The search covers 8 crystals of the Cu3Au type and seeks a maximum atomic spin moment of 3.9 μB, within 0.1 μB. The maximum atomic spin moment of each candidate is calculated separately with PW91 in SIESTA.

The mean nearest-neighbour distance of the candidates, as obtained in earlier calculations, is summarised in the following table.

| candidate | mean nearest-neighbour distance (Å) |
|---|---|
| MnPd3 | 2.78 |
| MnPt3 | 2.78 |
| MnNi3 | 2.52 |
| FePd3 | 2.75 |
| Mn3Si | 2.54 |
| FePt3 | 2.77 |
| FeCo3 | 2.51 |
| MnZn3 | 2.66 |

Earlier results for crystals of the Cu3Au type show that those with a larger mean nearest-neighbour distance mostly have a larger maximum atomic spin moment. This guides the choice of candidates. Starting with FePd3, the maximum atomic spin moment is found to be 3.3 μB. To raise the value, the next candidate is MnPd3, with a larger mean nearest-neighbour distance of 2.78 Å. Its result is 4.0 μB. This crystal fulfils the condition, which concludes the search.